Out of 8 films with (010) faces that contain silicon, the goal is one with a work function of 4.19 eV, within 0.02 eV. Candidates are calculated one after another with LDA in the unnamed code. The mean nearest-neighbour distance of every candidate is available from previous calculations, listed below.

```
candidate     crystal structure    film  mean nearest-neighbour distance (Å)
NiPtSi2(010)             Pmc2_1  17.2 Å                               2.2952
PdPtSi2(010)             Pmc2_1  17.8 Å                               2.3870
WSiGe(010)                 Cmmm   4.0 Å                               2.5322
Pt2SiGe(010)             Pmc2_1   6.0 Å                               2.3505
TiTaSi2(010)               Cmmm  11.1 Å                               2.5472
Si4Ge3C(010)                 Cm   7.3 Å                               2.1101
WMoSi4(010)                Cmmm  11.7 Å                               2.5301
NiPdSi2(010)             P2_1/m   6.7 Å                               2.2511
```

A rule of thumb from earlier work on films with (010) faces that contain silicon: where the mean nearest-neighbour distance is larger, the work function is mostly smaller. This guides the choice here. The calculation for NiPdSi2(010), the first candidate, gives 4.92 eV. To bring the value down, the next candidate needs a larger mean nearest-neighbour distance. That is TiTaSi2(010), with 2.5472 Å, which gives 4.18 eV. So this crystal is the one, found after two runs.